Calculations with UPET 0.3.1, using PET-OMat-S, are employed to determine the pressure at which the lattice parameter a of YTaO4 (P-4m2) equals 3.583 Å to within 0.001 Å. Calculations are, however, available only at 0, 1.5, 3 and 4.5 GPa, so the answer must be drawn from these settings alone.

The calculation at 0 GPa returns 3.591 Å. Because pressure usually shortens the lattice parameters, a value that is too high indicates which side of the range to explore. The next run, at 3 GPa, yields 3.576 Å. On a linear estimate, the target should be met at approximately 1.6 GPa. The closest setting on offer is 1.5 GPa, and there the result is 3.583 Å. As this is within the tolerance of the target, the search is complete, having required three runs in all.

For reference, every run is gathered in the following table, arranged in the order in which it was made.

| pressure (GPa) | a (Å) |
|---|---|
| 0 | 3.591 |
| 3 | 3.576 |
| 1.5 | 3.583 |